**Matching a chosen band gap within a set of crystals that contain tin**

We calculate the band gap of 9 crystals that contain tin with PBE in PySCF, one candidate at a time, until one comes within 0.1 eV of 1.9 eV. The geometries going into these calculations come from a prior relaxation with PBEsol.

For every candidate the mean atomic mass is known in advance, as shown here.

```
candidate    structure  mean atomic mass (u)
CdSnPbTe2Se         Cm                128.75
CdSnAsP            R3m                 84.25
Sr2HfSnO6         I4/m                 56.84
SnPbSe2         P4/mmm                120.96
Sr2HfSnO6       P4/mbm                 56.84
SnO2            P3_121                 50.24
Cs2SnPbI6         P4/m                135.31
SiSn              R-3m                 73.40
TiSnPb2O6         Pmm2                 67.70
```

For crystals that contain tin, earlier calculations suggest that as mean atomic mass rises, band gap tends to fall. The choice of the next candidate follows this trend.

For CdSnPbTe2Se, the first candidate, we get 0.0 eV. That is too low, so we move to a crystal with a lower mean atomic mass: CdSnAsP, at 84.25 u. It gives 0.0 eV. Too low, so we pick a candidate with a lower mean atomic mass. SnO2 has 50.24 u and gives 1.8 eV. This crystal meets the target within the tolerance. The search took three runs in total.